Among 10 crystals of space group Cm, we look for a density of 7.3 g/cm³ with a tolerance of 0.1 g/cm³. The density of each candidate is calculated with LDA in GPAW 26.7.0, one at a time.

For every candidate, the mean atomic mass is already known. It is listed in the table below.

| candidate | mean atomic mass (u) |
|---|---|
| Al4GaAs5 | 55 |
| Zn3Al3As2PS3 | 46 |
| AlGa2InSbAs3 | 78 |
| Al4AsP3 | 34 |
| Ga4AsP3 | 56 |
| AlIn5Sb5P | 103 |
| In2SiGeO7 | 40 |
| SiGe9 | 68 |
| TaNbAsP | 95 |
| B4AsP3 | 26 |

For crystals of space group Cm, earlier results give a useful rule: when the mean atomic mass is higher, the density is mostly higher too. The choice below follows this rule.

The first calculation is for Zn3Al3As2PS3 and gives 3.8 g/cm³. This is too low, so the next candidate should have a higher mean atomic mass. We take TaNbAsP, whose mean atomic mass is 95 u. It gives 9.9 g/cm³. From the last two results, a straight line points to a mean atomic mass near 74 u. AlGa2InSbAs3 is nearest among those left, with 78 u, and gives 5.3 g/cm³. The search stops after three runs without a result. According to the results so far and the guiding rule, the mean atomic mass of the wanted crystal should lie between 78 u and 95 u. No candidate left untried lies within this interval. The closest value came from AlGa2InSbAs3: 5.3 g/cm³.